At which biaxial strain in the (001) plane does the band gap of Ba2SrTi3O9 (P4mm) reach 1.832 eV, within 0.006 eV? We answer this with LDA calculations in GPAW 26.7.0. We can run the calculation only at -0.8, 0, +0.8 and +1.6 %.

The search opens with a run at 0 %. It yields 1.811 eV. Too low a value and only one run leave the direction open. A second calculation at +1.6 % returns 1.714 eV. The step takes us further from the target, so we reverse direction and calculate at −0.8 %. This gives 1.835 eV. This lies within the tolerance, and the search ends after three runs.